## A search among crystals of four elements for a chosen elastic constant C11

The question was which of 12 crystals of four elements had an elastic constant C11 of 170 GPa, within 10 GPa. The elastic constant C11 was calculated with PBEsol in VASP, one candidate at a time. The table below lists the volume per atom of the candidates, taken from earlier calculations.

```
candidate   structure  volume per atom (Å³)
SrCuPdGe2       I-4m2                  18.8
MgSnPbTe3        P3m1                  30.2
YSc2AlN4       P4/mmm                  11.5
Zn2Ni2SbAs       P4mm                  14.6
BaNaNb2O6      P4/mmm                  12.9
KNa2AuO2         I4mm                  18.2
Ca3Ag3SbP2        P-6                  20.7
Nb2Si2CN         P4mm                  11.4
BaCaHf2O6       Fm-3m                  13.9
BaAlSiH          P3m1                  20.5
CsZn4Sb2As     P4/mmm                  25.5
NbPtIrRu         P4mm                  14.9
```

For crystals of four elements, earlier work had found that the elastic constant C11 tended to be lower when the volume per atom was larger. This served as a guide in choosing candidates.

The first crystal calculated was MgSnPbTe3. Its elastic constant C11 came out at 77 GPa.

The value lay below the target. The next candidate therefore had a smaller volume per atom: CsZn4Sb2As, with 25.5 Å³, which gave 53 GPa.

The result for CsZn4Sb2As moved away from the target, against the rule of thumb, so the volume per atom was not all that counted. The search went on. Since the result was too low, the search moved to Ca3Ag3SbP2, a crystal with a smaller volume per atom of 20.7 Å³. Its value was 121 GPa.

A linear estimate from the last two results placed the target near a volume per atom of 17.2 Å³. The closest remaining candidate was KNa2AuO2, with 18.2 Å³, which gave 74 GPa.

Against expectation, the result for KNa2AuO2 lay further from the target, showing that the volume per atom was not all that counted. Further candidates followed. Since the result was too low, the search moved to Zn2Ni2SbAs, a crystal with a smaller volume per atom of 14.6 Å³. Its value was 169 GPa.

This crystal was therefore the one sought, and the search ended after five runs.